**Screening crystals of space group Cmmm for a target volume per atom**

Which of 10 crystals of space group Cmmm has a volume per atom of 16.3 Å³, within 0.2 Å³? We calculated the volume per atom with SevenNet-l3i5 in SevenNet, one candidate at a time. The mean atomic mass of each candidate is already known and is listed below.

| candidate | mean atomic mass (u) |
|---|---|
| BaSr2Ru3O9 | 50.7 |
| BiAsO4 | 58.0 |
| TiTa3C4 | 79.8 |
| Sc2AlInN4 | 36.0 |
| Al8Ni5Cu2Ir | 51.8 |
| TaAl2 | 78.3 |
| HfSi2SnO8 | 40.1 |
| Al6CoNi3Ru2 | 49.9 |
| Cr3Mo | 63.0 |
| NbMo3 | 95.2 |

Earlier results for crystals of space group Cmmm show that those with a higher mean atomic mass mostly have a larger volume per atom. This trend was used to guide the choice among the candidates. The first candidate, Sc2AlInN4, gives a volume per atom of 11.1 Å³. As the result falls short of the target, we turned to a crystal with a higher mean atomic mass, namely TiTa3C4 (79.8 u), which yields 11.0 Å³. The result for TiTa3C4 runs counter to the rule of thumb, and the mean atomic mass therefore cannot be the only consideration. Since the result is too low, NbMo3, whose mean atomic mass is higher at 95.2 u, was calculated next, giving 16.4 Å³. With the tolerance met, this crystal is identified as the one sought.